Goal: the pressure at which the density of LiBr (rock salt) reaches 4.7 g/cm³, within 0.1 g/cm³. Calculations with PET-OMAD-S in UPET answer this. Only the settings 0, 5, 10, 15 and 20 GPa are available for runs.

Run 1 at 0 GPa gives 3.6 g/cm³.

It is known that pressure raises the density. With the value too low, the next setting is 10 GPa, and it gives 4.5 g/cm³.

Right direction, too short a step. We continue to 15 GPa and get 4.8 g/cm³.

The target, 4.7 g/cm³, is met within tolerance. Search complete.